Determination of the pressure at which Zn3Sb2 (Pn-3m) attains a given volume per atom

Calculations with r2SCAN in VASP 6.6.1 are used to determine the pressure at which the volume per atom of Zn3Sb2 (Pn-3m) equals 24.1 Å³, within 0.1 Å³. Only a limited set of settings is available for the calculations, namely 0, 1.5, 3 and 4.5 GPa.

A first run is made at 0 GPa, and a value of 24.8 Å³ is obtained. It is known that pressure lowers the volume per atom. With the current value too high, the setting is therefore moved to 3 GPa, and 23.6 Å³ is obtained.

The linear estimate from the last two runs is about 1.7 GPa. Since 1.5 GPa is the nearest available setting, it is chosen, and it gives 24.1 Å³. This is within the tolerance, and the search is ended.